Using PBEsol in VASP, I calculate the maximum zone-centre phonon frequency without LO shift of 11 crystals that contain tungsten one at a time until one reaches 727.0 cm⁻¹ within 30.0 cm⁻¹.

I list below the known mean nearest-neighbour distance of the candidates, as obtained in earlier calculations.

```json
[
  {"candidate": "TaW3", "structure": "Cu3Au type", "mean nearest-neighbour distance (Å)": 2.86},
  {"candidate": "HfWTe8", "structure": "P422", "mean nearest-neighbour distance (Å)": 2.84},
  {"candidate": "WMoO6", "structure": "Fm-3m", "mean nearest-neighbour distance (Å)": 1.90},
  {"candidate": "NbAl6W", "structure": "Cmmm", "mean nearest-neighbour distance (Å)": 2.69},
  {"candidate": "W6C5", "structure": "C2/m", "mean nearest-neighbour distance (Å)": 2.14},
  {"candidate": "CaWPb2O6", "structure": "Fm-3m", "mean nearest-neighbour distance (Å)": 2.15},
  {"candidate": "ZrWTe8", "structure": "P422", "mean nearest-neighbour distance (Å)": 2.84},
  {"candidate": "Nb3W5", "structure": "R32", "mean nearest-neighbour distance (Å)": 2.62},
  {"candidate": "TaWC2", "structure": "P-3m1", "mean nearest-neighbour distance (Å)": 2.22},
  {"candidate": "IrW", "structure": "Pmma", "mean nearest-neighbour distance (Å)": 2.71},
  {"candidate": "ReW2", "structure": "Fmmm", "mean nearest-neighbour distance (Å)": 2.70}
]
```

Earlier results for crystals that contain tungsten show that those with a larger mean nearest-neighbour distance mostly have a smaller value of maximum zone-centre phonon frequency without LO shift. I use this to choose the next candidate. My first run is for ReW2, and the result is 194.0 cm⁻¹. Since this falls short, the next candidate should have a smaller mean nearest-neighbour distance. I choose W6C5, at 2.14 Å, and get 732.4 cm⁻¹. The result lies within the tolerance, so this crystal is the one sought.